**Minimum direct gap of AlInSbAs (R3m) as a function of biaxial strain in the (0001) plane**

Target: a minimum direct gap of 1.214 eV for AlInSbAs (R3m), within 0.008 eV. Variable: biaxial strain in the (0001) plane. Method: PBE0 in PySCF 2.15.1. The crystal structures were relaxed beforehand with a different method, PBE. The calculations can be done at -3.6, -2.4, -1.2 and 0 % and at no other setting.

At 0 %, the first run gives 1.050 eV.

A value that is too low at an end setting leaves one direction open. The search takes that direction. -2.4 % gives 1.195 eV.

The value moved toward the target but did not reach it. A run further on, at -3.6 %, gives 1.218 eV.

That meets the tolerance, and the search stops after three runs.